At which biaxial strain in the (001) plane does the band gap of Si5SnC6 (Pm) reach 1.653 eV, within 0.007 eV? Calculations with GFN1-xTB in tblite 0.8.0 answer this. Only the settings -1.5, -0.75, 0, +0.75 and +1.5 % are available for runs.

At +1.5 %, the first run yields 1.758 eV. The search began at the edge of the available settings, where the result came out too high. This leaves one direction open, and the run with +0.75 % gives 1.728 eV. The value moved toward the target without reaching it. Going further, to 0 %, gives 1.693 eV. The last two results, joined by a straight line, reach the target at about -0.86 %. A run at -0.75 %, the nearest setting, gives 1.655 eV. The result lies within the tolerance, and the search stops here.